### Tuning the mean nearest-neighbour distance of NbWSi3Ge (Cm) by pressure

Calculations with r2SCAN, done in GPAW 26.7.0, are used to find the pressure at which the mean nearest-neighbour distance of NbWSi3Ge (Cm) comes to 2.6349 Å, within a tolerance of 0.0020 Å. For reference, the available settings are 0, 2, 4 and 8 GPa, and no others.

The search starts at 0 GPa, with a result of 2.6428 Å. The value so far is too high. Since pressure usually brings the atoms closer together, the next run moves to 2 GPa, which gives 2.6346 Å. The value is now close enough to 2.6349 Å, and the search ends after two runs.